**Matching a required band gap within crystals that contain oxygen**

This section searches 11 crystals that contain oxygen for a band gap of 3.83 eV ± 0.10 eV. Calculations use HSE06 in VASP, one candidate at a time. Crystal structures were relaxed with PBEsol before these calculations.

Known values of mean atomic mass for all candidates:

```
candidate   structure  mean atomic mass (u)
Ta2CuAgO6         R32                  62.9
CsCuO2           Cmcm                  57.1
HfTiSO           P3m1                  68.6
LaTiAlPbO6      F-43m                  51.7
BaHfAl2O6         R32                  46.6
CaHfSnPbO6      F-43m                  64.0
TiSnO4         P2_1/c                  38.4
ScGaO3            R3c                  32.5
Ba2ZrTiO6       Fm-3m                  51.0
Mg2HfGeO6          Cm                  39.6
KCrP2O7            C2                  24.1
```

For crystals that contain oxygen, earlier results indicate that the band gap is mostly smaller where the mean atomic mass is higher. Candidates are selected accordingly.

1. The first candidate is KCrP2O7. Its band gap is 4.91 eV.
2. Above target. A candidate with a higher mean atomic mass is taken: ScGaO3, mean atomic mass = 32.5 u, giving 5.68 eV.
3. The result for ScGaO3 moved away from the target, contrary to the rule of thumb. Mean atomic mass is therefore not the only factor. Since the value is above the target, BaHfAl2O6 is chosen for its higher mean atomic mass (46.6 u). Result: 4.72 eV.
4. Fitting a straight line to the last two points gives a mean atomic mass of about 59.7 u. CsCuO2, at 57.1 u, is the nearest match left. It yields 2.95 eV.
5. Linear estimate from the last two results: mean atomic mass ≈ 51.9 u. Nearest remaining candidate: LaTiAlPbO6 (51.7 u), result 3.82 eV.

Search complete: this crystal meets 3.83 eV.